We ask which of 9 crystals that contain antimony has a minimum direct gap of 1.086 eV, within 0.050 eV. The minimum direct gap is calculated with TPSS in VASP, one candidate at a time. Each candidate's formation energy is known from earlier calculations. These values are shown below.

```json
[
  {"candidate": "AlSbAsP", "structure": "P3m1", "formation energy (eV/atom)": -0.110},
  {"candidate": "MgSnSbP", "structure": "I2_12_12_1", "formation energy (eV/atom)": -0.224},
  {"candidate": "Cs3SbAsBr9", "structure": "P3m1", "formation energy (eV/atom)": -1.243},
  {"candidate": "Al3Sb2P", "structure": "P3m1", "formation energy (eV/atom)": -0.224},
  {"candidate": "KSbS2", "structure": "R-3m", "formation energy (eV/atom)": -0.717},
  {"candidate": "Ba2TaSbO6", "structure": "Fm-3m", "formation energy (eV/atom)": -2.575},
  {"candidate": "Na2Mg2SbP", "structure": "P4mm", "formation energy (eV/atom)": -0.596},
  {"candidate": "Sb2As2Te5Se", "structure": "Pm", "formation energy (eV/atom)": -0.064},
  {"candidate": "NbFeSb", "structure": "half-Heusler", "formation energy (eV/atom)": -0.320}
]
```

For crystals that contain antimony, earlier results indicate that the minimum direct gap is mostly smaller where the formation energy is higher. This relation helps in choosing which candidate to try.

For Cs3SbAsBr9, the first candidate, the calculated minimum direct gap is 2.221 eV. Since the value is too high, we move to a crystal with a higher formation energy, namely Sb2As2Te5Se at -0.064 eV/atom. Its result is 0.380 eV. The last two results, joined by a straight line, point to a formation energy of about -0.516 eV/atom. We take Na2Mg2SbP, whose formation energy of -0.596 eV/atom is closest, and obtain 0.963 eV. Fitting a straight line to the last two results places the target at a formation energy of about -0.708 eV/atom. Among those left, KSbS2 with -0.717 eV/atom comes closest, and the calculation returns 1.489 eV. Taken together, the results so far and the rule that guided the search place the wanted crystal at a formation energy between -0.717 eV/atom and -0.596 eV/atom. None of the untried candidates falls in that range, so the search ends here without a match. The closest result came from Na2Mg2SbP, with 0.963 eV.